**Matching a specified density among crystals that contain fluorine**

Target: density of 4.50 g/cm³, tolerance 0.10 g/cm³. Candidates: 13 crystals that contain fluorine. Method: PW91. Program: SIESTA. Calculations are made one candidate at a time. Candidates and their known mean atomic mass:

```
candidate                  mean atomic mass (u)
Cs2ZrF6 (P-3m1)                            52.3
CsCaF3 (cubic perovskite)                  46.0
Cs2NaInF6 (Fm-3m)                          51.8
CsF (rock salt)                            76.0
CsNbF6 (R-3)                               42.5
Na5LiF6 (P-3m1)                            19.7
Cs3Cd2PbF9 (P-3m1)                         66.8
Li2SnF6 (P-31m)                            27.4
ScH2F (P4/mmm)                             16.5
Au4NF (P-43m)                             136.8
Cs3CdPb2F9 (P-3m1)                         73.1
Cs2CuF6 (Fm-3m)                            49.3
CaF2 (rutile)                              26.0
```

The choice is guided by earlier results for crystals that contain fluorine: in these, the density is mostly higher where the mean atomic mass is higher.

1. Starting with Cs3Cd2PbF9, the calculation yields a density of 5.50 g/cm³.
2. Above target. Selecting a lower mean atomic mass: Cs2ZrF6, mean atomic mass 52.3 u, result 4.43 g/cm³.

The search is complete: the crystal sought has been identified after two runs.